# Looking through crystals of space group Cm for a given band gap

The goal is a band gap of 2.79 eV, with a tolerance of 0.10 eV, among 9 crystals of space group Cm. We work through them one by one with PBEsol calculations in SIESTA. We took the structures as relaxed with PBE and then ran the calculations on them.

We start with the mean atomic mass, which is known for all of them.

```
candidate  mean atomic mass (u)
NiSnBi2O6                 69.14
Si2GeSnC2                 45.26
AlInB4N6                  22.42
ZnAl                      46.18
AlBN2                     16.45
Co2RhRu                   80.46
Ga3InO6                   42.00
HfSnC2                    80.31
Al3BiO6                   38.59
```

Among crystals of space group Cm, a higher mean atomic mass has mostly gone with a smaller band gap in earlier results, so we can use the mean atomic mass as a guide.

First we calculate Ga3InO6. The result is 1.17 eV. Too low. We go to a lower mean atomic mass and take AlBN2, whose mean atomic mass is 16.45 u. That gives 2.83 eV. Since the result is within the tolerance of the target value, this is the crystal we wanted.